Choosing the share of Ge replaced by Ti that gives GeO2 (P3_221) a wanted lattice parameter c

At which share of Ge replaced by Ti does the lattice parameter c of GeO2 (P3_221) come to 5.76 Å, within 0.03 Å? This is answered with calculations in VASP, using PBE. The available settings are limited to 0, 33.3, 66.7 and 100 %.

We begin with a run at 66.7 %. This gives 6.10 Å. This value is too high. One run does not show which way to go. A second run is therefore made at 33.3 %. It gives 5.87 Å. The change was in the right direction. It was too small. A run further on, at 0 %, gives 5.77 Å. That meets the target of 5.76 Å. No further runs are needed.